We look for the biaxial strain in the (010) plane at which IrRu3O8 (Cmmm) has a mean nearest-neighbour distance of 1.9072 Å, within 0.0005 Å, and run GFN1-xTB calculations in tblite 0.8.0 to find it. Only -2, -1, 0, +1 and +2 % are available as settings for the runs.

Our first run uses −1 % and returns 1.9053 Å. The current value is too low. Physics tells us that stretching a crystal usually moves its atoms apart. On that basis we pick 0 % next and get 1.9074 Å. This meets the target of 1.9072 Å within the tolerance, which ends the search after two runs. Interpolation between the runs places an exact 1.9072 Å at roughly −0.10 %.